### Searching among crystals of space group P2_1/c for a chosen density

We look for a crystal with a density of 4.487 g/cm³, within 0.300 g/cm³, among 8 crystals of space group P2_1/c. Each candidate is calculated separately with PBE, using VASP 6.6.1.

Each candidate's mean atomic mass, which is already available, is given in the table below.

| candidate | mean atomic mass (u) |
|---|---|
| Mg | 24.30 |
| KF | 29.05 |
| HfO2 | 70.16 |
| Na | 22.99 |
| GaO2 | 33.91 |
| ZrO2 | 41.07 |
| Ta2F | 126.97 |
| LiCl | 21.20 |

Previous work on crystals of space group P2_1/c indicates that a higher mean atomic mass usually accompanies a higher density. This relation helps decide which candidate to try next.

Starting with Mg, we obtain 1.746 g/cm³. To raise the value toward the target, we move to a higher mean atomic mass with ZrO2, whose mean atomic mass is 41.07 u. Its result is 5.684 g/cm³. A straight line through the last two results puts the target at a mean atomic mass of about 35.97 u. Of the candidates left, GaO2 (33.91 u) comes nearest, and it gave 5.373 g/cm³. The result lies above the target, so the next choice is KF, with a lower mean atomic mass of 29.05 u. This gives 2.415 g/cm³. In total the search used four runs. By the results obtained and the rule that steered the choice of candidates, the crystal being sought should have a mean atomic mass somewhere between 29.05 u and 33.91 u. Since none of the remaining candidates lies in this range, the search ends without finding one. Among the results, GaO2 came closest with 5.373 g/cm³.